Searching crystals of two elements for a wanted minimum direct gap

Of 12 crystals of two elements, I want the one whose minimum direct gap is 6.938 eV, within 0.200 eV. Calculations with G0W0@PBE in VASP are done for one candidate at a time. The crystal structures had been relaxed with rev-vdW-DF2 before these calculations. The mean atomic mass of each candidate is already known and is listed below.

| candidate | mean atomic mass (u) |
|---|---|
| GeO (Cmc2_1) | 44.31 |
| ZnO (P4_2/mnm) | 40.69 |
| PbS (rock salt) | 119.63 |
| BN (rock salt) | 12.41 |
| PbTe (rock salt) | 167.40 |
| GaS (P6_3/mmc) | 50.89 |
| SiSe2 (CdI2 type) | 62.01 |
| MoO3 (P2_1/m) | 35.99 |
| LiI (I4/mmm) | 66.92 |
| SnC (P-6m2) | 65.36 |
| SnSe (wurtzite) | 98.84 |
| PbSe (rock salt) | 143.09 |

Among crystals of two elements, the mean atomic mass and the minimum direct gap have mostly moved in opposite directions in earlier results: where the mean atomic mass is higher, the minimum direct gap is usually smaller. The search uses this as a guide.

1. PbSe is calculated first and gives 0.713 eV.
2. The result is below the target. I turn to a crystal with a lower mean atomic mass, BN (12.41 u), which gives 6.838 eV.

The search is complete after two runs, since this crystal is the one that was looked for.